**Matching a target band gap within crystals of space group P3m1**

Task: among 13 crystals of space group P3m1, find one with a band gap of 0.71 eV, within 0.09 eV. Method: G0W0@PBE. Program: ABINIT. One candidate per run. Before these calculations, the structures had been relaxed with r2SCAN.

The mean atomic mass is already known for each candidate:

```
candidate,mean atomic mass (u)
MgZn2O3,33.8
Al3Sb2As,66.6
AlBAsN,31.7
CaZn2O3,36.5
K2GeSnSb2,85.5
Si3Ge2Sn,58.0
AlGa2As2P,57.9
Al2GaP3,36.1
Ca2AsI,70.5
AlGaBN3,24.9
In3AsP2,80.2
Al3AsP2,36.3
Al3SbAsP,51.4
```

Guide for the search: in earlier results for crystals of space group P3m1, the band gap is mostly smaller where the mean atomic mass is higher.

First candidate: Ca2AsI. Its band gap comes out at 2.95 eV.

The last result is too high, so the search moves to a higher mean atomic mass. K2GeSnSb2 (85.5 u) gives 0.25 eV.

A straight line through the last two results puts the target at a mean atomic mass of about 82.9 u. Closest among those left is In3AsP2 (80.2 u), which gives 0.60 eV.

Search ended. Based on the results so far and the search rule, the wanted crystal should have a mean atomic mass between 70.5 u and 80.2 u. No untried candidate lies in this range. The closest result was that of In3AsP2, with 0.60 eV.